# Picking out one of the crystals of two elements by its minimum direct gap

Out of 8 crystals of two elements, which one has a minimum direct gap of 1.818 eV, within 0.080 eV? We calculate minimum direct gap one candidate at a time with PBE+D3(BJ) in CP2K 2026.2. The geometries come from an earlier relaxation with r2SCAN.

What we do know up front is the mean atomic mass of every candidate:

| candidate | mean atomic mass (u) |
|---|---|
| Cs2Te3 (Cmc2_1) | 129.72 |
| CsI3 (Pnma) | 128.40 |
| CdP2 (Pna2_1) | 58.12 |
| BaH2 (rutile) | 46.45 |
| K2O (antifluorite) | 31.40 |
| CaH2 (Pnma) | 14.03 |
| BaH2 (P6_3/mmc) | 46.45 |
| SiC (wurtzite) | 20.05 |

In crystals of two elements, the trend from earlier results is that the minimum direct gap is mostly smaller where the mean atomic mass is higher. We'll let that guide the choice.

First up is SiC: 4.011 eV. Since the result is above the target, we pick CsI3 with its higher mean atomic mass of 128.40 u. That gives 1.892 eV. This one meets the target of 1.818 eV within the tolerance, which makes it the crystal we were after.